Which of these 8 crystals of space group Cmc2_1 reaches a minimum direct gap of 2.4 eV, within 0.1 eV? We find out by running SCAN in VASP on one candidate after another. The geometries come from an earlier relaxation with rev-vdW-DF2. For each candidate we already know the mean atomic mass, shown in the table below.

```
candidate  mean atomic mass (u)
GeSnO2                    55.83
GeSnS2                    63.86
IF3                       45.97
GeSnSe2                   87.32
ClF3                      23.11
ZnGeO2                    42.50
BrF3                      34.22
GePbO2                    77.96
```

We can use a trend from earlier results. For crystals of space group Cmc2_1, the minimum direct gap is mostly smaller where the mean atomic mass is higher.

The first candidate is BrF3, and its minimum direct gap comes out as 2.6 eV. That is too high, so next we take a crystal with a higher mean atomic mass: ZnGeO2, whose mean atomic mass is 42.50 u. It gives 2.4 eV. That matches 2.4 eV within the tolerance, so this crystal is our answer.